**A hunt through crystals of space group Pm for a given density**

Which of 11 crystals of space group Pm has a density of 5.4 g/cm³, within 0.2 g/cm³? We calculate the density of one candidate at a time with PET-OMat-S in UPET. The mean atomic mass of every candidate is already known, as the table below lists.

| candidate | mean atomic mass (u) |
|---|---|
| Si5GeP7N | 31.7 |
| Al2In2As3N | 65.3 |
| CoNi2Cu4Ir | 77.8 |
| AlIn7AsP7 | 70.2 |
| ZnCdSeS | 72.2 |
| Al4AsP2N | 32.4 |
| CoPd2PtSi4 | 72.4 |
| Ni4Si3Ge | 49.0 |
| Mg3Zn5O8 | 33.0 |
| HfTi3Si3Ge | 59.9 |
| SiGe3Pb4 | 134.3 |

Earlier results for crystals of space group Pm show that those with a higher mean atomic mass mostly have a higher density as well. This trend guides the choice of candidates. First up is AlIn7AsP7, yielding 4.5 g/cm³. That is too low, so we pick a crystal with a higher mean atomic mass: CoNi2Cu4Ir, with 77.8 u. It gives 10.9 g/cm³. A linear estimate places the target at a mean atomic mass of about 71.3 u. The candidate nearest to that is ZnCdSeS, at 72.2 u, and it gives 4.8 g/cm³. The result falls short. The next candidate, CoPd2PtSi4, has a higher mean atomic mass of 72.4 u and yields 8.4 g/cm³. Here the trail runs out. To reach 5.4 g/cm³, the crystal should have a mean atomic mass between 72.2 u and 72.4 u, judging by the results so far and the rule that steers the search. None of the remaining candidates lies in that range. The nearest result comes from ZnCdSeS, which reaches 4.8 g/cm³.